### Selecting a crystal with a prescribed effective hole mass from crystals that contain arsenic

To find an effective hole mass of 0.322 mₑ within 0.009 mₑ among 12 crystals that contain arsenic, the candidates are calculated one by one with r2SCAN in the unnamed code. Earlier calculations give the band gap of each candidate, listed in the following table.

| candidate | band gap (eV) |
|---|---|
| AlIn5SbAs3P2 (P1) | 0.555 |
| AlGa3InAs5 (R3m) | 0.527 |
| Ga5AsP4 (Imm2) | 1.707 |
| Al2GaAsP2 (Imm2) | 1.773 |
| Cd2Ge2AsP3 (C2) | 0.946 |
| Al3Ga3AsP5 (P3m1) | 1.610 |
| Ga4In2As3P3 (Cm) | 1.119 |
| Al5InAs6 (Pmm2) | 1.606 |
| Ga7As5P2 (R3m) | 1.242 |
| Cd2SiGeAs2P2 (C2) | 1.180 |
| MgZnGe2As4 (I-4) | 0.777 |
| Mg4Cu4AsP3 (P-43m) | 0.868 |

Earlier results for crystals that contain arsenic show that those with a larger band gap mostly have a larger effective hole mass. This guides the choice of candidates.

First, AlIn5SbAs3P2 is calculated, giving an effective hole mass of 0.140 mₑ.

Too low a value calls for a larger band gap, so Al5InAs6 (1.606 eV) follows. It gives 0.392 mₑ.

A linear estimate from the last two results puts the target near a band gap of 1.314 eV. The nearest remaining candidate is Ga7As5P2 (1.242 eV), which yields 0.158 mₑ.

Taken together with the rule that guided the search, the results so far place the band gap of the wanted crystal between 1.242 eV and 1.606 eV. None of the untried candidates has a band gap in that interval, so the search ends here after three runs. The closest result was that of Al5InAs6, at 0.392 mₑ.